Identifying a crystal with a specified band gap among crystals of space group C2 that contain oxygen

Which of 15 crystals of space group C2 that contain oxygen has a band gap of 2.92 eV, to within 0.08 eV? To answer this, candidates are calculated one after another with PBE, using Quantum ESPRESSO 7.5. Earlier calculations give the following values of the formation energy for the candidates.

| candidate | formation energy (eV/atom) |
|---|---|
| Li6TaNbO16 | −1.387 |
| LuYTa2O8 | −3.265 |
| Sc2TaNbO8 | −3.088 |
| Li4SiCO6 | −2.030 |
| Li2HfWO6 | −2.551 |
| Ge3Se2O4 | −1.035 |
| Na6TaNbO16 | −1.345 |
| K6TaNbO16 | −1.420 |
| ScAlN2O8 | −1.124 |
| ZnSi2SnO7 | −2.155 |
| ScInGe2O7 | −2.067 |
| SrCaZr2Nb4O16 | −2.957 |
| Cs2BiAsO4 | −1.362 |
| SiO2 | −2.764 |
| TiSi3O8 | −2.841 |

Within crystals of space group C2 that contain oxygen, earlier results suggest that the band gap is mostly smaller where the formation energy is higher. The candidates are chosen with this in mind.

The first candidate is LuYTa2O8, whose band gap comes out as 4.10 eV. Since the value exceeds the target, the next candidate was chosen with a higher formation energy. This is ZnSi2SnO7, at −2.155 eV/atom, and the result was 2.97 eV. This identifies the crystal sought, and no further candidates need to be examined.